Among 16 films that contain niobium, we look for a density of states near the Fermi level of 0.63 states/eV per atom, within 0.02 states/eV per atom, by computing one candidate at a time with r2SCAN in the unnamed plane-wave code. The table below gives the mean nearest-neighbour distance of every candidate from earlier calculations.

| candidate | crystal structure | film | mean nearest-neighbour distance (Å) |
|---|---|---|---|
| Nb4As3P(010) | Cm | 5.1 Å | 2.5017 |
| TaNbC2(11-20) | P-6m2 | 3.7 Å | 2.0533 |
| NbNi4P2(001) | P4_2/mnm | 7.0 Å | 2.2534 |
| MgNbPt2(110) | P4/mmm | 10.1 Å | 2.7481 |
| Nb2SbC(11-20) | P6_3/mmc | 8.3 Å | 2.3215 |
| TaNbRu2(110) | P4/mmm | 4.3 Å | 2.6113 |
| Sc2Nb2AgAu(010) | Cm | 9.1 Å | 2.7484 |
| Nb4CN(010) | P2_1/m | 6.2 Å | 2.0865 |
| Nb7Ru(100) | I4/mmm | 9.1 Å | 2.7118 |
| NbWO4(100) | Cmmm | 3.5 Å | 1.9422 |
| NbW2Mo3(100) | C2/m | 9.5 Å | 2.6519 |
| Nb2W(001) | I4/mmm | 14.6 Å | 2.7587 |
| NbWCN(11-20) | P3m1 | 8.7 Å | 2.1202 |
| TaNb(010) | Cmmm | 9.3 Å | 2.7716 |
| TiNb3C2N2(11-20) | P-6m2 | 6.1 Å | 2.0509 |
| NbSiAs(100) | P4/nmm | 5.2 Å | 2.5768 |

For films that contain niobium, a larger mean nearest-neighbour distance mostly goes with a higher density of states near the Fermi level in earlier results. We use this trend to choose the next candidate. NbWCN(11-20) comes first, with a calculated density of states near the Fermi level of 0.49 states/eV per atom. The result lies below the target, which points to Nb2SbC(11-20) with its larger mean nearest-neighbour distance of 2.3215 Å. It yields 0.58 states/eV per atom. A linear estimate from the last two results places the target near a mean nearest-neighbour distance of 2.4333 Å. The nearest remaining candidate, Nb4As3P(010) with 2.5017 Å, yields 0.69 states/eV per atom. The search ends here without a match. Taken together with the rule that guides the search, the results so far place the wanted crystal at a mean nearest-neighbour distance between 2.3215 Å and 2.5017 Å, yet none of the untried candidates lies in that range. The closest result is that of Nb2SbC(11-20), with 0.58 states/eV per atom.